The question now is at which pressure the mean nearest-neighbour distance of K3NaS2O8 (P-3m1) reaches 1.796 Å, to within 0.003 Å. I answer it with PBE calculations in SIESTA. I can only run the calculation at 0, 2.5, 5, 7.5 and 10 GPa, so I will restrict the search to these settings.

At 0 GPa I obtain 1.835 Å.

So far the result is too high, and I know that pressure usually brings the atoms closer together. That points me to 5 GPa. It gives 1.796 Å.

That is within the tolerance, so I stop here.